This section determines the shear strain between [110] and [001] at which InP (zinc blende) attains a minimum direct gap of 0.376 eV, within 0.007 eV, using LDA calculations carried out in Elk. For the structures themselves, a prior relaxation with PBEsol was used. Calculations are available at 0, +1.2, +2.4 and +3.6 % and at no other settings.

A first calculation is made at 0 % and returns 0.456 eV.
Too high a value from the first run, made at the end of the available range, leaves only one direction open. The next run therefore uses +1.2 % and gives 0.415 eV.
The linear estimate from the last two runs is about +2.3 %, and the nearest available setting, +2.4 %, yields 0.372 eV.
This lies within the tolerance of the target, and the search ends after three runs.

In the table below, the runs are listed once more, in the order in which they were performed.

| strain (%) | minimum direct gap (eV) |
|---|---|
| 0 | 0.456 |
| 1.2 | 0.415 |
| 2.4 | 0.372 |